Which of 12 crystals that contain thallium has a maximum zone-centre phonon frequency without LO shift of 157.01 cm⁻¹, within 20.00 cm⁻¹? We calculate the maximum zone-centre phonon frequency without LO shift for one candidate at a time, with SevenNet-l3i5 in SevenNet 0.13.0.

Earlier calculations give the volume per atom of each candidate:

```
candidate,structure,volume per atom (Å³)
InTlTe2,I4/mcm,34.774
Ta2NbTl3B2O12,Amm2,13.918
Tl6Br5Cl,C2/m,32.775
LiTlCo2,P6_3/mmc,14.812
TlBiS2,R-3m,27.841
TlNiSb2,P-4m2,29.085
NbMnTlCo,F-43m,15.100
TlBiSeS,P4/mmm,27.601
InTlS2,I4/mcm,27.086
TlAu7O4,C2/m,19.035
Tl3RuF6,Fm-3m,20.344
LiTlAg2,I4/mmm,19.083
```

For crystals that contain thallium, earlier results suggest that the maximum zone-centre phonon frequency without LO shift is mostly lower when the volume per atom is larger. We let this guide the search.

First comes Tl3RuF6: 466.58 cm⁻¹. This lies above the target. A crystal with a larger volume per atom comes next, namely TlBiSeS (27.601 Å³), and the result is 138.24 cm⁻¹. That matches 157.01 cm⁻¹ closely enough, and we have found our crystal.